The aim of this part of the work was to locate the biaxial strain in the (010) plane for which the density of CaHfAl5Sb5 (Cm) equals 5.840 g/cm³ within a tolerance of 0.005 g/cm³. The calculations were carried out with PBEsol in GPAW. Since runs are possible only at -0.5, 0, +0.5 and +1 %, the answer is restricted to these values.

An initial calculation at -0.5 % yields 5.904 g/cm³.

It is known that stretching a crystal usually lowers its density. As the current result was too high, this pointed to +0.5 % as the next setting, and the run there gave 5.840 g/cm³.

This is close enough to the target of 5.840 g/cm³ to fall within the tolerance, which ended the search.